This entry records a search over strain along [001] under uniaxial stress for Hg5TeSe4 (I-4m2). The target is a transverse strain of 0.66 %, within 0.09 %, and each run is an LDA calculation in CP2K 2026.2. The available runs cover -2, -1, +1 and +2 % and nothing in between.

The first run, at −1 %, gives 0.42 %. At this point the value was too low, and it is known that a crystal that is stretched in one direction usually shrinks across it. Following that, I tried −2 %, which gave 0.85 %. I found no setting that works. −2 % and −1 % are neighbouring settings, and the target of 0.66 % lies between their results, but neither result is within the tolerance. The closer one is −2 %, at 0.85 %. A straight line between the two results reaches the target at about −1.6 %.